## Search among crystals of space group P-6m2 that contain sulfur for a given elastic constant C11

Target for this search: an elastic constant C11 of 235 GPa, within 6 GPa, among 9 crystals of space group P-6m2 that contain sulfur. The candidates are calculated one by one with PBE+D3(BJ) in GPAW. The table below lists the formation energy of the candidates, taken from previous calculations.

```
candidate  formation energy (eV/atom)
Al2SeS                        −0.7778
ReSeS                         −0.2480
GaInS2                        −0.6498
WMo3S8                        −1.0051
ReSnS4                        −0.2823
Mo3SnS8                       −0.7445
HfMoS4                        −1.1710
Ga2SeS                        −0.6391
WMoS4                         −0.9917
```

Earlier results for crystals of space group P-6m2 that contain sulfur show that those with a higher formation energy mostly have a lower elastic constant C11. This trend guides the choice of candidates here.

First, Al2SeS was calculated, giving 102 GPa. Too low. Following the rule of thumb, WMo3S8 was chosen next for its lower formation energy of −1.0051 eV/atom, and it gave 237 GPa. This identifies the crystal in question, and no further candidates were examined.